### Finding a target effective hole mass among crystals of four elements

Finding which of the 13 crystals of four elements has an effective hole mass of 0.484 mₑ, within 0.070 mₑ, meant calculating the candidates one after the other, which I did with vdW-DF2 in SIESTA. I should add that the structures used here had already been relaxed with r2SCAN. For each candidate, the minimum direct gap is known from earlier calculations. Here they are:

| candidate | structure | minimum direct gap (eV) |
|---|---|---|
| Zn2CdTe2Se | Cm | 0.6 |
| YSc3Al2N6 | Pmm2 | 0.6 |
| YScIn2N4 | Cm | 1.2 |
| NaLiNb2O6 | R3 | 3.3 |
| Sc2TaBiO8 | I-4 | 1.8 |
| Mg3Zn4CdO8 | Pm | 1.7 |
| La2TaNbO8 | P2 | 3.7 |
| Y2TaNbO8 | P2 | 3.7 |
| Sc3Al2InN6 | Pmm2 | 1.1 |
| Sc2TaVO8 | I-4 | 2.5 |
| Ba3ZrSn2O9 | P4/mmm | 1.7 |
| K2NbSbO6 | Amm2 | 1.5 |
| Sc2TaNbO8 | I-4 | 3.6 |

Among crystals of four elements, a larger minimum direct gap has mostly gone with a larger effective hole mass in earlier results, which helped decide which candidate to try.

For Mg3Zn4CdO8, the first one I calculated, the result was 0.837 mₑ. Being too high, the result pointed to a crystal with a smaller minimum direct gap. That was YScIn2N4, at 1.2 eV, with a result of 0.584 mₑ. The last two results, joined by a straight line, point to a minimum direct gap of about 1.0 eV. Among the remaining crystals Sc3Al2InN6 is closest, with 1.1 eV, and it gave 0.473 mₑ. That makes this crystal the one being looked for, and the search stops here.